The task is to find, among 10 crystals that contain indium, a crystal whose effective electron mass is 0.127 mₑ, with a tolerance of 0.010 mₑ. Each candidate is calculated in turn using PBEsol in GPAW. Earlier calculations give the minimum direct gap for every candidate, as set out in the following table.

| candidate | minimum direct gap (eV) |
|---|---|
| YIn2BiO6 (P-3m1) | 2.220 |
| ScAlGa4In2Se12 (P1) | 0.846 |
| Cs2ScInH6 (Fm-3m) | 1.037 |
| AlInO3 (P6_3/mmc) | 2.612 |
| LiInSe2 (P-4m2) | 1.189 |
| Al2In2SbP3 (Amm2) | 0.566 |
| Mg3In2GeO8 (Cm) | 1.967 |
| ScIn3N4 (Cm) | 0.720 |
| KInS2 (I-42d) | 1.900 |
| Na2InH4IO4 (P4/nmm) | 3.138 |

The choice is guided by earlier results for crystals that contain indium, in which those with a larger minimum direct gap mostly have a larger effective electron mass as well.

The search begins with LiInSe2, for which the calculation gives 0.153 mₑ. Since the value exceeds the target, the next candidate should have a smaller minimum direct gap. This is Cs2ScInH6, at 1.037 eV, which yields 0.798 mₑ. With Cs2ScInH6 the value moved in the wrong direction, which shows that minimum direct gap does not decide everything. The search continues. Since the value exceeds the target, the next candidate should have a smaller minimum direct gap. This is ScIn3N4, at 0.720 eV, which yields 0.119 mₑ. So ScIn3N4 is the crystal sought, with a value of 0.119 mₑ against 0.127 mₑ, found after three runs in all.